# Search among crystals that contain tin for a chosen mean nearest-neighbour distance

The aim is to find, among 10 crystals that contain tin, a crystal whose mean nearest-neighbour distance is 2.04 Å to within 0.03 Å. The mean nearest-neighbour distance was computed with PBE in GPAW, one candidate at a time. For all candidates, the mean atomic mass is already known. The values are given in the following table.

\begin{tabular}{lrr}
\hline
candidate & structure & mean atomic mass (u) \\
\hline
Sn2Te2SeS & Pm & 101 \\
SiGe4SnPb2 & Amm2 & 106 \\
BaLi2SnSe4 & I-42m & 73 \\
Si2GeSn & Pmm2 & 62 \\
SnO2 & Fd-3m & 50 \\
TiSnPb2O6 & P4mm & 68 \\
HfSnO4 & Pnc2 & 60 \\
SrTaSi2Sn2 & Amm2 & 94 \\
Ga2Pt3Sn2 & Cm & 137 \\
CuAu3Sn2Sb2 & P2 & 142 \\
\hline
\end{tabular}

Earlier results for crystals that contain tin show that those with a higher mean atomic mass mostly have a larger mean nearest-neighbour distance. We use this to guide the choice of candidates. Starting with SiGe4SnPb2, we obtain a mean nearest-neighbour distance of 2.59 Å. This is too high, so the next candidate should have a lower mean atomic mass. We chose SnO2, with a mean atomic mass of 50 u, which gives 1.92 Å. The linear estimate based on the last two results is a mean atomic mass of about 60 u. We therefore calculated HfSnO4, whose mean atomic mass of 60 u is the closest among those left, and obtained 2.05 Å. This crystal therefore meets the requirement, and no further candidates need to be calculated.